In this example we search among 11 crystals of space group C2/m that contain oxygen. The goal is a volume per atom of 15.10 Å³, within 0.30 Å³. We run MACE-MPA-0 calculations in MACE, one candidate after another.

Each candidate has a known mean atomic mass. The following table lists them.

| candidate | mean atomic mass (u) |
|---|---|
| YAlSi2O7 | 25.82 |
| NaLiCO3 | 14.99 |
| Li3Co2SbO6 | 29.70 |
| KLaHf2O6 | 63.10 |
| Hf2VWO8 | 59.98 |
| FeRuBi2O6 | 67.09 |
| SnPbO3 | 74.78 |
| In3Ag5O4 | 78.98 |
| Mg4HfTiO8 | 32.25 |
| ZrSiSn2O8 | 40.39 |
| LiAu7O4 | 120.81 |

Earlier results for crystals of space group C2/m that contain oxygen show a trend. Those with a higher mean atomic mass mostly have a larger volume per atom. We use this to guide our choice.

1. Let us begin with Hf2VWO8. Its volume per atom is 12.28 Å³.
2. This result is too low. So we pick a crystal with a higher mean atomic mass. We choose In3Ag5O4, whose mean atomic mass is 78.98 u. It gives 19.84 Å³.
3. A linear estimate from the last two results places the target near a mean atomic mass of 67.07 u. The closest remaining candidate is FeRuBi2O6, at 67.09 u, giving 13.07 Å³.
4. By a straight line through the last two points, the target lies near 70.66 u in mean atomic mass. SnPbO3 (74.78 u) is nearest and gives 15.07 Å³.

Here we have found the crystal we were looking for. No more candidates need checking.